The question is which of 13 point defects in crystals that contain magnesium has a defect formation energy of 4.3 eV, within 0.4 eV. The defect formation energy is calculated with PBE in Quantum ESPRESSO 7.5, one candidate at a time.

For reference, the table gives the maximum shift of a host atom of all candidates. The numbers are from earlier calculations.

```
candidate	crystal structure	defect	max. shift of a host atom (Å)
Ba2MgWO6	Fm-3m	H interstitial, cell of 31 atoms	0.170
CsMgCl3	P6_3/mmc	Mg vacancy, cell of 29 atoms	0.160
MgRh	CsCl type	Rh vacancy, cell of 31 atoms	0.031
MgCu2O4	I4_1/a	Mg vacancy, cell of 27 atoms	0.213
Mg4SiGe	P4/mmm	Ge vacancy, cell of 23 atoms	0.048
Mg2ZnO3	P-3m1	O vacancy (next to 3 Mg and 3 Zn), +1.2% biaxial strain in the (0001) plane, cell of 23 atoms	0.147
Mg2TiGeO6	R3	Mg-on-Ge antisite, cell of 40 atoms	0.175
MgZn3Cd2O6	P3m1	Mg-on-Zn antisite (site 2 of 3), cell of 36 atoms	0.014
Li2MgMn3O8	R-3m	Mn vacancy, cell of 27 atoms	0.277
MgZn3O4	Pm	Mg vacancy, cell of 31 atoms	0.384
Mg2Zn3CdO6	Cm	O vacancy (site 6 of 6), cell of 23 atoms	0.141
MgCr2O4	spinel	Mg-on-Cr antisite, cell of 28 atoms	0.099
MgO	rock salt	Mg vacancy, cell of 53 atoms	0.116
```

The choice of candidate relies on earlier results for point defects in crystals that contain magnesium. In those results, the defect formation energy is mostly higher where the maximum shift of a host atom is larger.

The search starts with the Rh vacancy in MgRh. The result is 0.2 eV. The last result is too low. A larger maximum shift of a host atom should help, so the O vacancy in Mg2Zn3CdO6 (0.141 Å) is calculated. It gives 4.3 eV. The result is within the tolerance of the target. This crystal is the answer, found after two runs.